I want the density of GaB3P4 (P-43m) to come to 4.398 g/cm³, within 0.100 g/cm³, and I search for the share of P replaced by Sb that achieves this with MACE-MPA-0 calculations in MACE. For this exercise, runs are possible at 0, 25, 75 and 100 % only.

I begin with 0 %, which yields 3.486 g/cm³.

My first run already used a setting at one end of the range, and its value came out too low. That leaves only settings on one side, so I try 25 % next. It gives 4.334 g/cm³. The result lies within the tolerance, so I am done after two runs.